Which of 10 crystals of space group Imma has a band gap of 3.709 eV, within 0.100 eV? We answer this by calculating candidates one by one with PBE in CP2K 2026.2. The crystal structures had been relaxed beforehand with PBEsol. Below we list the mean atomic mass of all candidates, which is already known.

```
candidate  mean atomic mass (u)
SiPb2N4                    71.2
MgZnCu                     51.1
SrFePt                    112.8
MgZnPt                     94.9
LaGaO3                     51.3
LaAlO3                     42.8
ScGa2InN4                  44.4
SiGe4                      63.7
YAlSe3                     70.6
La2HfTiO7                  56.0
```

Earlier results help here. Among crystals of space group Imma, those whose mean atomic mass is higher mostly have a band gap that is smaller, and this guides the choice.

A first calculation for YAlSe3 yields a band gap of 0.571 eV.

Since the result is too low, we move to LaAlO3, whose mean atomic mass of 42.8 u is lower. Its result is 3.720 eV.

This is the crystal that was sought, so the search ends here.